The task was to determine at which strain along [11-20] under uniaxial stress BiFeO3 (R3c) has a uniaxial stress of 0.690 GPa to within 0.100 GPa. I answered it with MACE-MPA-0 runs in MACE. I can only run calculations at the following settings: -1, -0.5, +0.5 and +1 %.

I started at −1 % and obtained −1.274 GPa. The value so far is too low. Since more stretching needs more tensile stress, I moved to +0.5 %, which gave 0.651 GPa. The result lies within the tolerance of the target, so no further runs are needed.